# Number of layers required for a target band gap in BN (P-6m2)

The question is which number of layers brings the band gap of BN (P-6m2) to 4.56 eV, within 0.02 eV. Calculations with PBEsol in SIESTA answer it. Structures: relaxed with rev-vdW-DF2 prior to these calculations. Runs are available only at 1, 2, 3 and 4 layers.

Run 1 at 3 layers yields 4.31 eV. Too low. With one run the direction is unknown, so a second run is made at 4 layers: 4.23 eV.

Wrong direction. The next run, at 1 layer, gives 4.55 eV. The result lies within tolerance. Total: three runs.